The aim is to find, among 14 crystals that contain sulfur, a crystal whose density is 5.549 g/cm³ within 0.200 g/cm³. Each candidate is calculated in turn with r2SCAN in VASP. Already available for each candidate is its mean atomic mass, as follows.

| candidate | structure | mean atomic mass (u) |
|---|---|---|
| Ag3SI | R3 | 97 |
| Zn5SeS4 | I-4m2 | 53 |
| GaSbTeS2 | Imm2 | 77 |
| CuWS4 | P-1 | 63 |
| Ag4TeS | R-3m | 99 |
| SrGeTeS6 | P-31c | 53 |
| TiW2SnS8 | C2/m | 66 |
| KYS2 | R-3m | 48 |
| Mg3ZnS4 | P3m1 | 33 |
| MgAg2SnS4 | Ama2 | 61 |
| Sn2SeS | P4/mmm | 87 |
| Au3AsS3 | R3m | 109 |
| Pb3Se2S | Immm | 135 |
| CoCu2SnS4 | Fmm2 | 54 |

Within crystals that contain sulfur, mean atomic mass and density mostly rise together in earlier results, with a higher mean atomic mass giving a higher density. This guides which candidate comes next.

Calculated first, SrGeTeS6 gives a density of 3.552 g/cm³. That is too low, so a crystal with a higher mean atomic mass comes next: Sn2SeS, with 87 u. It gives 5.598 g/cm³. It is therefore the crystal that was sought, and no further candidates need checking.